This memo records a search for the pressure at which SiS2 (P2_1/c) has a minimum optical phonon frequency of 95 cm⁻¹, within 1 cm⁻¹, using rVV10 in the unnamed plane-wave code. Runs are available only at the following settings: 0, 2, 4 and 8 GPa.

A first calculation at 2 GPa returns 90 cm⁻¹.
The result is below the target. A second run at 4 GPa is needed to see which way to go, and it gives 96 cm⁻¹.
The target of 95 cm⁻¹ is met within tolerance, and the search stops here.